Goal: the thickness of a film with (110) faces at which the minimum direct gap of CdO (zinc blende) reaches 0.462 eV, within 0.030 eV. Calculations use PBEsol in GPAW 26.7.0. The choice is limited to 3.6, 5.4, 7.2 and 9 Å. Runs at other settings are not possible.

Starting point: 3.6 Å. Result: 0.983 eV. Run one was at an extreme setting. The value was above the target. Only one direction is left to search. 5.4 Å was tried next. Result: 0.759 eV. Right direction, too short a step. Next: 7.2 Å. Result: 0.596 eV. The value moved toward the target but did not reach it. 9 Å, further on, gives 0.482 eV. The value is within the tolerance. The target was 0.462 eV. Runs made: four runs.